Among 11 crystals that contain sodium, one with a bulk modulus of 21.93 GPa, within 2.00 GPa, was sought. Each candidate was calculated in turn with MACE-MPA-0+D3(BJ) in MACE. Before the search, the volume per atom of each candidate was already known from earlier calculations:

```json
[
  {"candidate": "NaLiY2S4", "structure": "P1", "volume per atom (Å³)": 20.63},
  {"candidate": "Na3AsS4", "structure": "I-43m", "volume per atom (Å³)": 20.74},
  {"candidate": "NaLiTe", "structure": "P4/nmm", "volume per atom (Å³)": 23.41},
  {"candidate": "BaNa2MgN2O8", "structure": "P-3", "volume per atom (Å³)": 11.79},
  {"candidate": "NaCaIn3P4", "structure": "P-43m", "volume per atom (Å³)": 26.16},
  {"candidate": "RbNaS3", "structure": "Cmc2_1", "volume per atom (Å³)": 26.93},
  {"candidate": "Na2ZnPbO4", "structure": "C222_1", "volume per atom (Å³)": 15.84},
  {"candidate": "Rb2KNaS6", "structure": "Cm", "volume per atom (Å³)": 27.22},
  {"candidate": "K3Na3Sb2O8", "structure": "P2", "volume per atom (Å³)": 14.81},
  {"candidate": "Na2ZnSnO4", "structure": "P1", "volume per atom (Å³)": 11.62},
  {"candidate": "Ba6Na2BiAsO12", "structure": "R-3", "volume per atom (Å³)": 16.71}
]
```

The choice of the next candidate was guided by earlier results for crystals that contain sodium: in these, a larger volume per atom was mostly found together with a lower bulk modulus.

1. The search started from Na3AsS4, which gave 31.36 GPa.
2. The value exceeded the target, so the search moved to a larger volume per atom, taking NaLiTe (23.41 Å³). It gave 26.10 GPa.
3. A linear estimate from the last two results placed the target near a volume per atom of 25.53 Å³. The closest remaining candidate was NaCaIn3P4, at 26.16 Å³, which gave 54.26 GPa.
4. Against expectation from the volume per atom, the result for NaCaIn3P4 moved away from the target. The search continued with other candidates. Since the value was too high, Rb2KNaS6 was calculated next, as its volume per atom of 27.22 Å³ was larger. The result was 20.62 GPa.

With this, the crystal matching 21.93 GPa had been found, after four runs.